The aim is to find which of 14 films that contain selenium has a surface energy of 0.282 J/m², to within 0.020 J/m². The surface energy is calculated for one candidate at a time with PBE in the unnamed code.

The mean nearest-neighbour distance of each candidate is known from earlier calculations and is listed below.

\begin{tabular}{lrrr}
\hline
candidate & crystal structure & film & mean nearest-neighbour distance (Å) \\
\hline
MnZn4Se5(11-20) & R3m & 8.2 Å & 2.44 \\
PbSe(001) & rock salt & 9.4 Å & 3.01 \\
Mg2Cd2TeSe3(11-20) & P3m1 & 6.6 Å & 2.60 \\
SnPbSeS(11-20) & R3m & 10.7 Å & 2.70 \\
ZnBe3TeSe2S(010) & Cm & 3.8 Å & 2.15 \\
K2CdSiSe4(100) & I-4 & 7.5 Å & 2.58 \\
BeCdTeSe(11-20) & P3m1 & 12.5 Å & 2.37 \\
In2TeSe(110) & P4/mmm & 9.2 Å & 2.92 \\
AgSe(110) & zinc blende & 10.5 Å & 2.54 \\
ZnCd3Se2S2(010) & Cm & 4.2 Å & 2.42 \\
LiInSe2(010) & Pna2\_1 & 17.1 Å & 2.56 \\
MgHgTeSe(11-20) & R3m & 6.7 Å & 2.65 \\
Cu3Se2(100) & P-42\_1m & 9.6 Å & 2.36 \\
ZnSe(110) & zinc blende & 14.2 Å & 2.45 \\
\hline
\end{tabular}

Earlier results for films that contain selenium show that those with a larger mean nearest-neighbour distance mostly have a lower surface energy, and this guides the choice of candidates.

1. Starting with MgHgTeSe(11-20) gives a surface energy of 0.237 J/m².
2. This is too low, so a crystal with a smaller mean nearest-neighbour distance comes next: Mg2Cd2TeSe3(11-20), whose mean nearest-neighbour distance is 2.60 Å. It gives 0.291 J/m².

At 0.291 J/m², Mg2Cd2TeSe3(11-20) satisfies the target of 0.282 J/m², so the search is complete after two runs.